We now ask at which strain along [001] under uniaxial stress the volume per atom of Ga2HgS4 (I-4) reaches 22.15 Å³, to within 0.01 Å³, and we answer this with calculations using PBEsol in VASP. The calculations, however, can be carried out only at -1, 0, +1 and +2 %, so any answer has to come from among these settings.

Our first run is made at +2 % and returns 22.30 Å³. We know that stretching a crystal usually gives it more volume. With the current value too high, this points us toward 0 %, and the run there gives 22.20 Å³.

A linear estimate from the last two runs places the target near -1.0 %. The nearest setting we can use is -1 %, and there the calculation gives 22.15 Å³. This meets the target of 22.15 Å³ within the tolerance, which brings the search to an end.